Question: which of the 12 films with (100) faces has an ionisation energy of 8.796 eV, within 0.100 eV? I calculate the ionisation energy with HSE06@PBE in GPAW, one candidate at a time. The geometries come from an earlier relaxation with PBEsol. The band gap of every candidate is known from earlier calculations. I list them here.

```
candidate       crystal structure             film  band gap (eV)
SiO2(100)                P4_32_12            7.5 Å          7.608
GaPO4(100)                    I-4            4.9 Å          4.876
Si3GeSn2(100)                Imm2  4.1 Å, H-capped          2.112
Mg3H2Cl4(100)              I4/mmm            7.3 Å          5.676
BeO(100)                 P4_2/mnm           11.5 Å          7.389
Al2InAsP2(100)               Imm2            8.0 Å          2.031
K2PtH4(100)                I4/mmm           11.3 Å          3.743
ZrHfO4(100)                  P2_1           10.1 Å          5.184
Al5As2P3(100)                Imm2            3.9 Å          2.864
HfSiO4(100)                P4/nbm            7.5 Å          5.962
In2SeS(100)                Pmn2_1            8.1 Å          1.540
Al4GaP5(100)                 Imm2            7.7 Å          2.111
```

In earlier results for films with (100) faces, band gaps and ionisation energies mostly rise together, a larger band gap with a higher ionisation energy. That guides which candidate I try.

1. I begin with Al2InAsP2(100) and get 5.865 eV.
2. Since the value is too low, I pick HfSiO4(100), whose band gap is larger at 5.962 eV. Result: 8.813 eV.

This crystal meets the target of 8.796 eV, and the search is over.